Among 14 crystals that contain zinc, we look for one whose bulk modulus equals 52.1 GPa to within 1.0 GPa. The bulk modulus is calculated with Stillinger-Weber in LAMMPS, one candidate after another. Before starting, we list the mean nearest-neighbour distance of each candidate, which is known from earlier calculations.

```
candidate       structure  mean nearest-neighbour distance (Å)
Zn2CdHg2Te5          Imm2                                 2.72
Zn4Te3S                Cc                                 2.50
ZnCd3Se4               Cm                                 2.54
ZnCd4Se4S              Cm                                 2.53
ZnCd5Te3Se3            Cm                                 2.63
Zn3Cd2Te4Se           R3m                                 2.64
Zn3TeSeS               Cm                                 2.43
Zn4Cd8Te4Se3S5         P1                                 2.51
Zn2Cd3Te5             R3m                                 2.71
Zn7HgSe8               Pm                                 2.46
ZnCd3Te2Se2          Amm2                                 2.61
ZnCd4S5                Cm                                 2.45
Zn6Te4SeS           P-4m2                                 2.54
ZnHg3Se4            P-43m                                 2.54
```

Earlier results for crystals that contain zinc show that those with a larger mean nearest-neighbour distance mostly have a lower bulk modulus, and this guides our choice among the candidates.

1. For the first candidate, ZnCd4S5, the bulk modulus comes to 63.0 GPa.
2. Since the result is too high, ZnCd3Se4 comes next. Its mean nearest-neighbour distance of 2.54 Å is larger. The calculation gives 57.4 GPa.
3. The straight line through the two most recent results reaches the target at a mean nearest-neighbour distance of about 2.63 Å. Choosing the nearest remaining crystal, ZnCd5Te3Se3 with 2.63 Å, we find 50.9 GPa.
4. A straight line through the last two results puts the target at a mean nearest-neighbour distance of about 2.61 Å. Of the crystals left, ZnCd3Te2Se2 comes nearest, with 2.61 Å, and it gives 51.9 GPa.

Since this is within the tolerance of the target, this crystal is the one we were looking for.